The goal is a density of 4.990 g/cm³ for ZrTiO4 (Cmmm), within 0.008 g/cm³. We vary the biaxial strain in the (100) plane and calculate each setting with rigid-ion Morse in LAMMPS. We pick the answer from -2.4, -1.6, -0.8 and 0 %, because those are the only settings we can run.

Our first run uses 0 % and returns 4.840 g/cm³. So far the result is too low. We know that stretching a crystal usually lowers its density, so the next run uses -1.6 % and gives 4.941 g/cm³. The linear estimate from the last two runs points to about -2.38 %, so we run the nearest setting, -2.4 %, and get 4.993 g/cm³. With this result inside the tolerance, the search is complete.

The following table collects the runs described above in the order in which they were carried out.

| strain (%) | density (g/cm³) |
|---|---|
| 0 | 4.840 |
| -1.6 | 4.941 |
| -2.4 | 4.993 |